Find the biaxial strain in the (001) plane that brings the density of Ir (fcc) to 22.53 g/cm³ within 0.08 g/cm³. Calculations use MEAM in LAMMPS 22 Jul 2025. Restrict the search to -3, -1.5, 0, +1.5 and +3 %, since these are the only settings at which runs can be carried out.

Starting at +3 %, the calculation gives 21.81 g/cm³.
At present the value is too low. It is known that stretching a crystal usually lowers its density, so the search moves to 0 %. This gives 22.55 g/cm³.
The result agrees with the target of 22.53 g/cm³ within the tolerance, so no further runs are needed.
By interpolation, the setting for exactly 22.53 g/cm³ is about +0.08 %.